### Screening crystals of space group P-43m for a chosen value of the bulk modulus

The task is to find, among 13 crystals of space group P-43m, a crystal whose bulk modulus is 67 GPa to within 5 GPa. Candidates are computed one by one with GFN1-xTB in tblite. The following table collects the volume per atom of the candidates, as found in earlier calculations.

\begin{tabular}{lr}
\hline
candidate & volume per atom (Å³) \\
\hline
Al4SbP3 & 22.099 \\
Ga4SbAs3 & 25.335 \\
LiAg3Cl4 & 24.625 \\
NaAg3Cl4 & 26.834 \\
Si4Ge3Sn & 23.982 \\
Cu3AgBr4 & 26.087 \\
Si5Ge3 & 22.837 \\
TaSi3Ge4 & 22.911 \\
B4As3P & 12.805 \\
In4P3N & 24.232 \\
Al3InP4 & 22.638 \\
Cu3AgCl4 & 22.262 \\
Ge3C5 & 10.357 \\
\hline
\end{tabular}

In earlier results for crystals of space group P-43m, candidates with a larger volume per atom have mostly had a lower bulk modulus, which points the search in a useful direction.

Our first choice is Si4Ge3Sn. Its bulk modulus is 77 GPa. Too high. The next candidate, Ga4SbAs3, has a larger volume per atom (25.335 Å³) and gives 57 GPa. A linear estimate based on the last two results suggests a volume per atom of about 24.659 Å³. We therefore calculate LiAg3Cl4, whose volume per atom of 24.625 Å³ is the nearest remaining, and find 38 GPa. The result for LiAg3Cl4 moved away from the target, against the rule of thumb, so the volume per atom is evidently not all that counts. We continue the search. To bring the value up, we pick In4P3N, whose volume per atom of 24.232 Å³ is smaller. This yields 67 GPa. That matches 67 GPa within the tolerance, so this crystal is the one sought, found after four runs.